### Screening crystals that contain lithium for a target formation energy

Which of 12 crystals that contain lithium has a formation energy of -2.086 eV/atom, within 0.070 eV/atom? We calculate the formation energy with r2SCAN in VASP, one candidate at a time.

We start from the mean nearest-neighbour distance of each candidate, which earlier calculations provide. The values are collected below.

```json
[
  {"candidate": "LiTaSe3", "structure": "R-3c", "mean nearest-neighbour distance (Å)": 2.53},
  {"candidate": "LiSiPb", "structure": "P6_3/mmc", "mean nearest-neighbour distance (Å)": 2.90},
  {"candidate": "NaLiTa2Se6", "structure": "Amm2", "mean nearest-neighbour distance (Å)": 2.47},
  {"candidate": "BaLiCuO2", "structure": "Imma", "mean nearest-neighbour distance (Å)": 1.98},
  {"candidate": "LiNbO3", "structure": "Amm2", "mean nearest-neighbour distance (Å)": 1.88},
  {"candidate": "NaLiY2Te4", "structure": "Cm", "mean nearest-neighbour distance (Å)": 3.02},
  {"candidate": "LiInO", "structure": "P4/mmm", "mean nearest-neighbour distance (Å)": 2.15},
  {"candidate": "LiAuSb", "structure": "P4_222", "mean nearest-neighbour distance (Å)": 2.79},
  {"candidate": "NaLiTa2Se6", "structure": "Cmmm", "mean nearest-neighbour distance (Å)": 2.63},
  {"candidate": "Li7SbO6", "structure": "R3", "mean nearest-neighbour distance (Å)": 1.91},
  {"candidate": "Li2MgGeSe4", "structure": "I-42m", "mean nearest-neighbour distance (Å)": 2.44},
  {"candidate": "Li2GaBiO4", "structure": "P-3m1", "mean nearest-neighbour distance (Å)": 1.89}
]
```

Earlier results tell us something useful here: among crystals that contain lithium, the formation energy is mostly higher when the mean nearest-neighbour distance is larger. The choice of candidates follows this trend.

The first candidate is LiNbO3, and its formation energy comes out as -2.749 eV/atom. Since we are below the target, we move to a larger mean nearest-neighbour distance and try LiInO, with a mean nearest-neighbour distance of 2.15 Å. This gives -1.264 eV/atom. A straight line through the last two results puts the target at a mean nearest-neighbour distance of about 2.00 Å. Of the remaining candidates, BaLiCuO2 (1.98 Å) comes nearest, and it gives -1.843 eV/atom. A linear estimate gives a mean nearest-neighbour distance of about 1.91 Å for the target. The nearest remaining candidate is Li7SbO6 (1.91 Å), which gives -2.073 eV/atom. This is within the tolerance, so this crystal is the one we were looking for.